**Matching a wanted maximum zone-centre phonon frequency without LO shift within a set of crystals of space group R3m**

The target is a maximum zone-centre phonon frequency without LO shift of 187.0 cm⁻¹, within 30.0 cm⁻¹. There are 16 crystals of space group R3m to choose from. Each is calculated in turn with SevenNet-l3i5+D3(BJ) in SevenNet.

Earlier calculations report the bulk modulus for all candidates. The values are collected in the following table.

```
candidate  bulk modulus (GPa)
Al2CS                     112
In2CS                      76
YSc2In2N5                 185
Ga3In4As7                  57
MgZnSe2                    53
Si4SnC5                   217
Bi2TeSeS                   37
AlInCdO4                  157
BiSb3S6                    46
Ga2CS                     107
Zn4CdTe5                   48
AlAsO3                    117
Al2AsP                     87
ZnAlTlO4                  151
InBPN                     150
ZnGaTlO4                  148
```

For crystals of space group R3m, earlier results link the bulk modulus and the maximum zone-centre phonon frequency without LO shift. A higher bulk modulus mostly means a higher maximum zone-centre phonon frequency without LO shift. The choice of candidates follows this rule. First, In2CS is calculated. The result is 591.9 cm⁻¹. Too high. A crystal with a lower bulk modulus is next. Bi2TeSeS has 37 GPa and gives 201.4 cm⁻¹. This crystal meets the target. The search took two runs.